Selecting among films that contain lanthanum by minimum direct gap

Which of 10 films that contain lanthanum has a minimum direct gap of 1.49 eV, within 0.08 eV? The candidates were calculated one at a time with r2SCAN in the unnamed code to answer this.

Known from earlier work, the mean nearest-neighbour distance of each candidate appears in the table below.

| candidate | crystal structure | film | mean nearest-neighbour distance (Å) |
|---|---|---|---|
| LaZnPO(100) | P4/nmm | 10.0 Å | 2.348 |
| La2SeNF(110) | C2/m | 11.4 Å | 2.461 |
| LaBiO4(001) | C2/c | 4.1 Å | 2.147 |
| LaBiTe2O(110) | P4/nmm | 8.5 Å | 2.635 |
| LaSbO4(010) | Pbcn | 19.4 Å | 2.032 |
| LaAgSO(100) | P4/nmm | 16.4 Å | 2.467 |
| La2SbTe3(100) | P4/nmm | 8.8 Å | 3.120 |
| La5Bi5Se2O18(001) | – | 10 Å, Se at the surface | 2.170 |
| La5As4P(010) | Immm | 9.1 Å | 3.028 |
| LaCoSi(100) | P4/nmm | 4.0 Å | 2.256 |

For films that contain lanthanum, previous results indicate that the minimum direct gap is mostly smaller when the mean nearest-neighbour distance is larger, and the search made use of this. LaBiTe2O(110) is taken first, and its minimum direct gap comes to 0.60 eV. Since the result lies below the target, the next candidate has a smaller mean nearest-neighbour distance. It is LaZnPO(100), at 2.348 Å, and it gives 1.44 eV. This is the crystal the search was looking for, so no further candidates were examined.